**Search for a target density among crystals of space group Pmm2**

Target: a density of 5.7 g/cm³ (tolerance 0.1 g/cm³) among 12 crystals of space group Pmm2. I run PBE+D3(BJ) in VASP on one candidate after another.

Known mean atomic mass of each candidate:

```
candidate,mean atomic mass (u)
TaW3S8,82.4
Mo2SeS3,61.2
BNO2,14.2
TaW2MoS8,75.1
CdGeI2O2,78.5
TiReWMoS8,64.2
ScAuSeS,88.2
InAuSeS,105.7
CdSn3O4,66.6
VBiAs2Br2,94.9
NbWSeS3,75.3
TiCdCl2O2,43.9
```

For crystals of space group Pmm2, earlier results suggest that the density is mostly higher where the mean atomic mass is higher. I pick candidates on that basis.

For ScAuSeS, the first candidate, the density is 7.4 g/cm³. Too high, so next a crystal with a lower mean atomic mass: Mo2SeS3, at 61.2 u. It gives 5.7 g/cm³. This is the crystal I was looking for, and the search ends after two runs.